The task is to find, among 14 crystals that contain silicon, a crystal with a minimum direct gap of 6.164 eV give or take 0.300 eV. We work through the candidates one by one, using HSE06 in VASP. The crystal structures had been relaxed beforehand with PBE. We already know the mean atomic mass of all candidates, as the following table shows.

| candidate | mean atomic mass (u) |
|---|---|
| ZrSi3Ge4 (P3m1) | 58.25 |
| HfSi2O6 (C2) | 36.74 |
| Zr2HfSiO8 (I-4m2) | 43.08 |
| TiSi2GeN4O2 (P1) | 26.47 |
| SiO2 (C222_1) | 20.03 |
| Hf3SiO8 (C2/m) | 57.63 |
| TiSiO4 (F-43m) | 23.32 |
| SiSn (Pmm2) | 73.40 |
| Si5Ge (Imm2) | 35.51 |
| Si6GeSn (P3m1) | 44.98 |
| HfSiO4 (Cmmm) | 45.10 |
| LaNbSi2O8 (I-4m2) | 34.66 |
| TiSi5N8 (R-3m) | 21.45 |
| BaZrSi3O9 (P-6c2) | 32.63 |

For crystals that contain silicon, earlier results point to an opposite trend: a higher mean atomic mass mostly means a smaller minimum direct gap. That trend guides our choice.

We begin with HfSi2O6, which gives 6.962 eV. The value lies above the target, so we turn to Zr2HfSiO8, whose mean atomic mass of 43.08 u is higher. It comes out at 5.996 eV. That makes this crystal the one we wanted, and the search is done.